**Searching crystals that contain oxygen for a target longitudinal speed of sound**

Among 8 crystals that contain oxygen, one with a longitudinal speed of sound of 6.441 km/s is sought, within 0.060 km/s. The candidates are calculated one by one with r2SCAN in the unnamed plane-wave code.

Each candidate has a known mean atomic mass. These values are listed here.

```
candidate          mean atomic mass (u)
SrCaO2 (P4/mmm)                    39.9
CdTiO3 (R3c)                       41.7
GaCuO2 (P6_3/mmc)                  41.3
MgZnO2 (Cmmm)                      30.4
Hf3TiO8 (Immm)                     59.3
GeO2 (Pa-3)                        34.9
LuNbO4 (P2/c)                      55.3
Sc2ZnO4 (spinel)                   31.3
```

The choice of candidate relies on earlier results for crystals that contain oxygen. In those results, the longitudinal speed of sound is mostly lower where the mean atomic mass is higher. The first crystal tried is CdTiO3, with a longitudinal speed of sound of 6.265 km/s. The result is below the target. The next candidate should have a lower mean atomic mass. That is SrCaO2, at 39.9 u, which gives 6.759 km/s. From a straight line through the last two results, the mean atomic mass should be about 41.1 u. GaCuO2, with 41.3 u, is the nearest one left. It gives 6.466 km/s. This crystal reaches 6.441 km/s within the tolerance. The search stops here.